Strain along [0001] under uniaxial stress needed for a given mean nearest-neighbour distance in SiSnC2 (P6_3mc)

This entry records a search for the strain along [0001] under uniaxial stress at which SiSnC2 (P6_3mc) attains a mean nearest-neighbour distance of 1.963 Å to within 0.001 Å, using PBE in the unnamed code. Calculations for this entry are available only at -1.5, -1, -0.5 and 0 %.

The opening run is made at 0 % and comes out at 1.966 Å. Given that stretching a crystal usually moves its atoms apart, a result that is too high calls for a move toward -0.5 %. The run there gives 1.963 Å. The result lies within the allowed deviation from the target, so the search ends after two runs.